The aim is to find, among 12 crystals of space group P4_2/mnm, a crystal whose formation energy comes to −1.026 eV/atom within 0.090 eV/atom. The formation energy of one candidate at a time is calculated with PBEsol in Quantum ESPRESSO.

The table below shows the volume per atom of every candidate, as known from earlier calculations.

```
candidate  volume per atom (Å³)
BiO2                      15.40
MgSb2O6                   11.37
BeO                        7.15
In3Fe                     20.33
V2MoS6                    17.16
HfO2                      12.40
ZnO                       12.33
Ta2PdO6                   11.88
Nb2MnO6                   11.48
SiO2                       7.86
V2MoO6                     9.94
CaTa2O6                   12.51
```

The choice of candidates followed a trend seen in earlier results for crystals of space group P4_2/mnm, where a larger volume per atom mostly comes with a higher formation energy.

Calculating V2MoO6 first yields a formation energy of −2.298 eV/atom. Since the value lies below the target, the search moves to a larger volume per atom and takes BiO2 (15.40 Å³), which yields −0.972 eV/atom. This crystal is the one that was looked for, and the search stopped here.